Among 11 films that contain sulfur, the crystal with a surface energy of 1.00 J/m², within 0.01 J/m², was searched for by calculating candidates individually with Stillinger-Weber in LAMMPS 22 Jul 2025. Values of mean nearest-neighbour distance for each candidate, taken from earlier calculations, are listed below.

| candidate | crystal structure | film | mean nearest-neighbour distance (Å) |
|---|---|---|---|
| ZnCdSeS(11-20) | R3m | 10.0 Å | 2.4409 |
| Zn6TeSe3S2(100) | C2 | 6.0 Å | 2.4112 |
| Zn3Cd3TeSe3S2(10-10) | P31m | 6.3 Å | 2.4615 |
| ZnHg2TeS2(100) | Imm2 | 6.4 Å | 2.4739 |
| Cd2SeS(010) | Pmc2_1 | 21.9 Å | 2.5522 |
| Cd6TeSe2S3(10-10) | P31m | 13.0 Å | 2.5633 |
| Cd5Se2S3(11-20) | R3m | 8.5 Å | 2.5438 |
| ZnCd4Se2S3(100) | Imm2 | 8.2 Å | 2.4813 |
| Zn3Se2S(11-20) | P3m1 | 8.0 Å | 2.4031 |
| ZnCd3Se2S2(010) | Cm | 10.4 Å | 2.4696 |
| Cd3Hg2SeS4(100) | I-4m2 | 8.3 Å | 2.5396 |

Earlier data for films that contain sulfur suggest that the mean nearest-neighbour distance and the surface energy vary in opposite directions: where the mean nearest-neighbour distance is larger, the surface energy is mostly lower. The choice of candidates followed this pattern. The first candidate, Cd5Se2S3(11-20), gave a surface energy of 0.85 J/m². With the result below the target, the search moved to Zn3Cd3TeSe3S2(10-10), whose mean nearest-neighbour distance is smaller at 2.4615 Å, and obtained 0.87 J/m². The result lies below the target. The next candidate, Zn3Se2S(11-20), has a smaller mean nearest-neighbour distance (2.4031 Å) and gave 1.00 J/m². This crystal thus satisfies the target of 1.00 J/m² and concludes the search.